### Adjusting number of layers to reach a target ionisation energy for GaS (R3m)

We sought the number of layers at which the ionisation energy of GaS (R3m) reaches 6.43 eV, within 0.03 eV, using HSE06@PBE calculations in GPAW. All calculations used structures that had been relaxed beforehand with PBE+D3(BJ). Runs are available at 1, 2, 3 and 4 layers and at no other settings.

The initial setting of 3 layers results in 6.24 eV. As the result lies below the target and one point alone does not show which way to proceed, we tried 4 layers next, obtaining 6.14 eV. The last step went in the wrong direction, so the next run was made on the other side, at 2 layers. It gives 6.43 eV. As this falls within the tolerance, the search stops, having taken three runs in total.